Finding the strain along [110] under uniaxial stress at which CaO (rock salt) reaches a target uniaxial stress

For CaO (rock salt), the strain along [110] under uniaxial stress giving a uniaxial stress of -1.0 GPa within 0.2 GPa is located with rigid-ion Morse calculations in LAMMPS. Calculations are available only at -1.6, -0.8, +0.8 and +1.6 %.

We start at +0.8 %, which gives 1.1 GPa.

Because more stretching needs more tensile stress, a value that is too high calls for -0.8 %. This gives -1.1 GPa.

This meets the target within tolerance, which ends the search.

By interpolation, the value would be exactly -1.0 GPa at about -0.727 %.